Aim of this experiment: find the pressure that brings the lattice parameter b of Si2GeO6 (C222) to 8.76 Å (tolerance 0.03 Å). Method: PET-OMAD-S+D3(BJ), as implemented in UPET. In this protocol, the allowed settings are fixed to 0, 2.5, 5, 7.5 and 10 GPa. Intermediate settings cannot be run.

Run 1 is made at 0 GPa. Result: 9.00 Å.

Known from physics: pressure usually shortens the lattice parameters. With the current value too high, the search moves to 5 GPa and obtains 8.77 Å. The result is within the tolerance, which completes the search. In total we made two runs.